## Locating the pressure at which AlB3N4 (Imm2) reaches a target mean nearest-neighbour distance

Using VASP 6.6.1 with PBE+D3(BJ), we locate the pressure at which AlB3N4 (Imm2) reaches a mean nearest-neighbour distance of 1.4991 Å to within 0.0006 Å. The available settings are limited to 0, 2, 4, 6 and 8 GPa.

At 4 GPa, the first calculation yields 1.4933 Å. So far the result is too low. From physics, pressure usually brings the atoms closer together. This points to 2 GPa, and the run gives 1.4962 Å.

From a straight line through the two most recent runs, the target lies at roughly 0.0 GPa. At 0 GPa, the closest available setting, we find 1.4994 Å. This meets the target: at 0 GPa, the value is 1.4994 Å, after three runs in total.

The table below lists all runs described above in the order in which we performed them.

| pressure (GPa) | mean nearest-neighbour distance (Å) |
|---|---|
| 4 | 1.4933 |
| 2 | 1.4962 |
| 0 | 1.4994 |